We look for the biaxial strain in the (010) plane at which LiMnO2 (Pmmn) has a mean nearest-neighbour distance of 1.939 Å. A difference of 0.001 Å is allowed. The runs use PBEsol in VASP 6.6.1. The choice is limited to 0, +0.5, +1 and +1.5 %. A run at a setting in between is not possible.

We begin with 0 % and obtain 1.933 Å. From physics we know that stretching a crystal usually moves its atoms apart. The current value is too low, so we move to +0.5 %. The result is 1.940 Å. It is within the tolerance. So two runs were enough to reach the target. By interpolation, the setting for exactly 1.939 Å is about +0.429 %.